# Finding a crystal with a target band gap among crystals of space group R-3m

Using Quantum ESPRESSO 7.5 with PBE+D3(BJ), we calculate the band gap of 11 crystals of space group R-3m one by one until one comes to 6.216 eV, within 0.200 eV. All crystals entered the calculations in structures previously relaxed with PBE.

The table below lists the mean atomic mass of each candidate, which is already known:

```json
[
  {"candidate": "Li4AgCl5", "mean atomic mass (u)": 31},
  {"candidate": "NaAlO2", "mean atomic mass (u)": 20},
  {"candidate": "Li4AgI5", "mean atomic mass (u)": 77},
  {"candidate": "Al6C3N2", "mean atomic mass (u)": 21},
  {"candidate": "LiAg", "mean atomic mass (u)": 57},
  {"candidate": "Al6As2C3", "mean atomic mass (u)": 32},
  {"candidate": "MgSiP2", "mean atomic mass (u)": 29},
  {"candidate": "LiAlO2", "mean atomic mass (u)": 16},
  {"candidate": "MgSiAs2", "mean atomic mass (u)": 51},
  {"candidate": "MgSiN2", "mean atomic mass (u)": 20},
  {"candidate": "AlAgO2", "mean atomic mass (u)": 42}
]
```

The choice is guided by earlier results for crystals of space group R-3m: where the mean atomic mass is higher, the band gap is mostly smaller.

1. We begin with MgSiN2, which gives 4.185 eV.
2. The result falls short of the target. We move to a lower mean atomic mass and take LiAlO2 (16 u), which yields 6.184 eV.

This is within the tolerance, so this crystal is the one sought.